### The electron mean free path at 300 K of crystals of three elements and the search for a prescribed value

The aim is to identify, among 11 crystals of three elements, one with an electron mean free path at 300 K of 17 nm within 1 nm. The candidates are calculated one after the other with PBEsol in the unnamed code.

Earlier calculations provide the Drude plasma energy for every candidate. These values are collected in the following table.

\begin{tabular}{lrr}
\hline
candidate & structure & Drude plasma energy (eV) \\
\hline
TaNi2Si2 & I4/mmm & 4.01 \\
Zr3CN2 & P-3m1 & 7.21 \\
HfNi2Si2 & I4/mmm & 5.38 \\
ZrNi2Si2 & I4/mmm & 5.25 \\
Al3Ni2Rh & P4/mmm & 5.76 \\
NbNi2Si2 & I4/mmm & 3.62 \\
Al4CuMo & I4/mmm & 4.28 \\
Hf3CN2 & P-3m1 & 7.63 \\
LuPd2Sn & Heusler & 4.74 \\
Ti3MoSi2 & P-3m1 & 3.39 \\
Ti3MoGe2 & P-3m1 & 3.38 \\
\hline
\end{tabular}

The choice is guided by a trend seen in earlier results for crystals of three elements: among them, a higher Drude plasma energy mostly goes with a longer electron mean free path at 300 K.

The search begins with NbNi2Si2, and its electron mean free path at 300 K is found to be 5 nm. This result is too low, so a crystal with a higher Drude plasma energy is taken next: Al3Ni2Rh, with a Drude plasma energy of 5.76 eV. It gives 17 nm. This crystal meets the target of 17 nm within the tolerance and is thus the one that was sought. The search required two runs.